# Selecting among crystals that contain barium by their minimum direct gap

The aim is to find, among 8 crystals that contain barium, a crystal whose minimum direct gap is 1.73 eV to within 0.07 eV. Candidates were calculated one after another using MS2 in GPAW. The table below gives, for each candidate, the volume per atom obtained in earlier calculations.

```
candidate         structure  volume per atom (Å³)
BaSnO3     cubic perovskite                  14.1
BaGaGeH                P3m1                  21.1
BaTiO3     cubic perovskite                  12.8
BaCd2As2              P-3m1                  27.1
BaTiO3                 Amm2                  12.9
BaLiP                 P-6m2                  25.2
BaAlGeH                P3m1                  21.3
BaLiAs                P-6m2                  27.0
```

For crystals that contain barium, earlier results indicate that the minimum direct gap is mostly smaller where the volume per atom is larger. The choice of candidates follows this tendency.

For BaGaGeH, the first candidate, the calculated minimum direct gap is 0.33 eV.

The value lies below the target. BaTiO3 (cubic perovskite), whose volume per atom is smaller at 12.8 Å³, is therefore calculated next and gives 2.28 eV.

Linear estimate from the last two points: target at a volume per atom of about 15.1 Å³. Closest remaining candidate: BaSnO3, at 14.1 Å³. Result: 1.71 eV.

This crystal meets the target within the tolerance and is the one sought.